The task is to find the share of Li replaced by Cu at which the density of Li (fcc) reaches 0.459 g/cm³, within 0.400 g/cm³. PBE calculations in GPAW provide the answer. The setup permits calculations at 0, 25, 50 and 100 % and at no other settings.

Starting at 25 %, the result is 2.272 g/cm³. The value exceeds the target. A single run gives no direction, so we try 100 % next and get 8.735 g/cm³. The linear estimate from the last two runs puts the target near 4 %. We run the closest setting, 0 %, and get 0.570 g/cm³. The result lies within the tolerance, which ends the search after three runs.